Problem: at which pressure does the band gap of LaYIn2O6 (P3m1) reach 1.604 eV, within 0.009 eV? Calculations with PBEsol in SIESTA answer this. The crystal structures had been relaxed with r2SCAN beforehand. Admissible settings: 0, 3, 6 and 9 GPa. No intermediate values can be computed.

Starting at 3 GPa gives 1.545 eV. The value lies below the target. With only one run, the direction is unknown, so 9 GPa is tried next. It yields 1.660 eV. Fitting a straight line to the last two runs gives roughly 6.1 GPa. The closest setting is 6 GPa, where the value is 1.604 eV. The deviation from the target 1.604 eV is within the tolerance. The search ends here.